Pressure as a route to a target volume per atom in Ti2AlN (P6_3/mmc)

The question is at which pressure the volume per atom of Ti2AlN (P6_3/mmc) reaches 12.497 Å³, within 0.050 Å³. Calculations with PBEsol in VASP answer it. Calculations are available only at 0, 5, 10 and 15 GPa, so the answer must be chosen from these settings.

A first calculation at 0 GPa yields 12.888 Å³.

The value so far is too high. Since pressure lowers the volume per atom, the next run uses 5 GPa, which gives 12.525 Å³. This meets the target of 12.497 Å³ within the tolerance, and no further runs are needed.